The question is which biaxial strain in the (001) plane brings the strain normal to the plane of ZnCdP2S6 (C2) to -0.4 %, within 0.1 %. Calculations with PBE+D3(BJ) in VASP 6.6.1 answer it. The available settings are -2, -1, +1 and +2 %. No others can be run.

First setting: +2 %. Result: -0.8 %. So far the result is too low. Since a crystal that is stretched in a plane usually gets thinner across it, the next setting is -1 %. It gave 0.4 %.

A straight line through the last two results points to roughly +1.0 %. The next run uses +1 %, the nearest setting. It yields -0.4 %. This is within the tolerance. The search ends.